Calculations with G0W0@PBE, done in ABINIT, are used to find the pressure at which the minimum direct gap of K2BrCl (P4/mmm) comes to 7.44 eV, within a tolerance of 0.02 eV. The crystal structures had been relaxed with PBE before these calculations. For reference, the available settings are 0, 1.5, 3 and 4.5 GPa, and no others.

Starting at 0 GPa, the calculation gives 7.26 eV.

Since the first run already used the outermost setting and fell short, only one side of the range is left to try. With 3 GPa, the value comes out at 7.60 eV.

A straight line through the last two runs reaches the target at about 1.6 GPa. The nearest available setting is 1.5 GPa, which gives 7.45 eV.

The result meets the target within the tolerance, which ends the search after three runs.